Among 11 films with (010) faces, we look for one with an electron affinity of 2.1 eV within 0.1 eV. The electron affinity is calculated for one candidate at a time with PBE+D4 in CP2K. Before these calculations, the structures were relaxed with PBEsol. The table below gives the band gap of each candidate. All values come from earlier calculations.

| candidate | crystal structure | film | band gap (eV) |
|---|---|---|---|
| BaGa2As2(010) | P2_1/c | 19.7 Å | 0.87 |
| Si2N2O(010) | Cmc2_1 | 11.0 Å | 3.13 |
| Al2In3As4N(010) | R3m | 4.0 Å | 1.68 |
| AlGa3Sb4(010) | Cm | 8.7 Å | 0.62 |
| LaSi(010) | Pnma | 4.0 Å | 0.17 |
| Cs2BrClO6(010) | Cm | 6.4 Å | 4.35 |
| Na2CuF4(010) | P2_1/c | 4.6 Å | 2.97 |
| Au2S3(010) | Fdd2 | 10.6 Å | 0.34 |
| KLaC2O6(010) | Cm | 10.4 Å | 4.42 |
| Al2InAs2P(010) | Cm | 4.1 Å | 1.93 |
| CsCNO(010) | Pnma | 9.6 Å | 4.44 |

Earlier results are available for films with (010) faces. They show that the electron affinity mostly falls as the band gap rises, so a larger band gap points to a smaller electron affinity. This guides the selection. For LaSi(010), the first candidate, the electron affinity is 2.3 eV. Since the value is too high, Au2S3(010) is taken next for its larger band gap of 0.34 eV. The result is 4.9 eV. The result for Au2S3(010) moved away from the target, against the rule of thumb. The band gap is therefore not all that counts. Since the value is too high, CsCNO(010) is taken next for its larger band gap of 4.44 eV. The result is 1.0 eV. The last two results, joined by a straight line, point to a band gap of about 3.28 eV. Si2N2O(010) is nearest among those left (3.13 eV) and gives 3.5 eV. From a straight line through the last two results, the target lies at a band gap of about 3.86 eV. The next candidate is Cs2BrClO6(010), with 4.35 eV. Its result is 2.1 eV. This value is within the tolerance. The search ends with this crystal, after five runs.